Screening crystals of three elements by formation energy

The aim was to find which of 14 crystals of three elements had a formation energy of -1.89 eV/atom, within 0.10 eV/atom. The formation energy was calculated for one candidate at a time with r2SCAN in the unnamed plane-wave code. Known values of the mean atomic mass for the candidates were as follows.

```
candidate             mean atomic mass (u)
La2CdCu (P4/mmm)                    113.44
NiPdW2 (Pmmm)                       133.20
CuPdSi4 (R-3m)                       47.05
CaZrF6 (Fm-3m)                       30.66
NiPbC (half-Heusler)                 92.63
InNiAg (I4mm)                        93.79
MgCo2O4 (spinel)                     29.45
Zr2TiZn (P4/mmm)                     73.92
YAuO2 (R-3m)                         79.47
ZrTa2C3 (I4/mmm)                     81.53
GdYGe2 (Amm2)                        97.85
Zr2PC (P-3m1)                        56.36
ZrNiSi4 (R-3m)                       43.71
Ta3Nb2N5 (Amm2)                      79.87
```

The search drew on earlier results for crystals of three elements, in which a higher mean atomic mass mostly coincided with a higher formation energy.

The search began with ZrNiSi4, which gave -0.41 eV/atom. Above target, so the search moved to a lower mean atomic mass: MgCo2O4 (29.45 u) gave -1.85 eV/atom. This crystal met the target, so the search stopped here.